### Finding the pressure at which CuI (zinc blende) reaches a target volume per atom

Which pressure gives CuI (zinc blende) a volume per atom of 25.63 Å³? We accept results within 0.20 Å³. The calculations use the unnamed code with LDA. We can only run the calculation at -2, -1, 0, 0.9, 2.1, 4.5, 9, 15, 22.5 and 30 GPa. No other settings are available.

The first run, at 0.9 GPa, gives 24.80 Å³. With the value too low, and knowing that pressure lowers the volume per atom, we choose 0 GPa. This run gives 25.18 Å³.

The linear estimate from the last two runs is about -1.07 GPa. The closest setting we can use is -1 GPa. There the result is 25.65 Å³. It is within the tolerance. So three runs were enough to reach the target.